Calculations with SIESTA, using vdW-DF-cx, are performed candidate by candidate in order to find which of 13 crystals of two elements has an elastic constant C12 of 55.2 GPa, within 3.0 GPa. Earlier calculations give the mean nearest-neighbour distance of each candidate, as listed in the table below.

```json
[
  {"candidate": "CdSe", "structure": "zinc blende", "mean nearest-neighbour distance (Å)": 2.64},
  {"candidate": "HgSe", "structure": "zinc blende", "mean nearest-neighbour distance (Å)": 2.65},
  {"candidate": "GePb", "structure": "zinc blende", "mean nearest-neighbour distance (Å)": 2.77},
  {"candidate": "CoSi2", "structure": "fluorite", "mean nearest-neighbour distance (Å)": 2.32},
  {"candidate": "ZnSe", "structure": "zinc blende", "mean nearest-neighbour distance (Å)": 2.45},
  {"candidate": "HfSe2", "structure": "CdI2 type", "mean nearest-neighbour distance (Å)": 2.67},
  {"candidate": "Sb2S3", "structure": "R-3m", "mean nearest-neighbour distance (Å)": 2.74},
  {"candidate": "In2Pb", "structure": "antifluorite", "mean nearest-neighbour distance (Å)": 3.17},
  {"candidate": "PbS", "structure": "rock salt", "mean nearest-neighbour distance (Å)": 2.98},
  {"candidate": "TaGe", "structure": "zinc blende", "mean nearest-neighbour distance (Å)": 2.51},
  {"candidate": "GeSn2", "structure": "fluorite", "mean nearest-neighbour distance (Å)": 3.01},
  {"candidate": "Sb2Te3", "structure": "R-3m", "mean nearest-neighbour distance (Å)": 3.07},
  {"candidate": "ScGa3", "structure": "Cu3Au type", "mean nearest-neighbour distance (Å)": 2.89}
]
```

Which candidate to try is decided with reference to crystals of two elements, for which earlier work shows that a larger mean nearest-neighbour distance is mostly accompanied by a lower elastic constant C12.

The calculation for ZnSe, the first candidate, yields 60.3 GPa. As the result exceeds the target, the next candidate should have a larger mean nearest-neighbour distance. TaGe, with 2.51 Å, yields 97.0 GPa. Contrary to the rule of thumb, TaGe has moved away from the target, and so the mean nearest-neighbour distance cannot be the only factor. We carry on with the remaining candidates. Being too high, the result points towards a larger mean nearest-neighbour distance. The choice falls on GePb (2.77 Å), which gives 30.7 GPa. On a linear estimate from the last two results, the target corresponds to a mean nearest-neighbour distance of roughly 2.67 Å. The closest remaining candidate is HfSe2, at 2.67 Å, which yields 25.2 GPa. Against expectation, HfSe2 lies further from the target than before, which shows that the mean nearest-neighbour distance alone does not decide the outcome. We proceed with the search. To raise the result, a candidate with a smaller mean nearest-neighbour distance is needed, and CdSe (2.64 Å) is calculated next, giving 54.1 GPa. This is the crystal that was sought, and the search ends after five runs.